## Which share of B replaced by Al gives BP (zinc blende) the lattice parameter a I want

I wanted the share of B replaced by Al at which BP (zinc blende) has a lattice parameter a of 5.31 Å, to within 0.05 Å. To find it, I ran LAK in VASP 6.6.1. I have 0, 25, 75 and 100 % to choose from when setting up runs, and nothing in between.

Starting at 25 %, I get 4.82 Å.

Too low so far. With only one point the direction is unclear, so the second run is at 75 %, giving 5.28 Å. This run meets the target. The answer is 75 %, giving 5.28 Å.